# Search for the biaxial strain in the (010) plane that gives TiNiGe (Pnma) the wanted density

Here the question is at what biaxial strain in the (010) plane the density of TiNiGe (Pnma) comes to 7.27 g/cm³ within 0.01 g/cm³, and it is answered by PET-OMAD-S calculations run in UPET. At -1.2, 0, +1.2 and +2.4 %, and at no other setting, runs could be performed.

The first run, at 0 %, gives 7.35 g/cm³.
Given that stretching a crystal usually lowers its density, and that the value so far is too high, the next setting is +1.2 %. It gives 7.27 g/cm³.
This lies within the tolerance, so the search ends here.